The aim is to find the biaxial strain in the (100) plane at which Co2NiPt (Amm2) has a Sommerfeld coefficient of 15.8 mJ/(K²·mol of atoms), within 0.3 mJ/(K²·mol of atoms). The runs use PBEsol+DMFT in w2dynamics. The calculations used structures relaxed beforehand with PBEsol. DMFT describes the paramagnet at 600 K. Calculations are available only at -4.5, -3, -1.5 and 0 %.

A first calculation at -4.5 % yields 14.0 mJ/(K²·mol of atoms). A result that is too low at an extreme setting leaves settings on one side only. The search therefore continued with -1.5 %. This run gave 18.3 mJ/(K²·mol of atoms).

The last two runs define a straight line. It meets the target at about -3.2 %. The next run is at -3 %, the nearest setting. The result is 15.9 mJ/(K²·mol of atoms). The result lies within the tolerance. No further runs were needed.

The table below lists all runs described above, in the order in which they were made.

```
strain (%)  Sommerfeld coefficient γ (mJ/(K²·mol of atoms))
-4.5                                                   14.0
-1.5                                                   18.3
-3                                                     15.9
```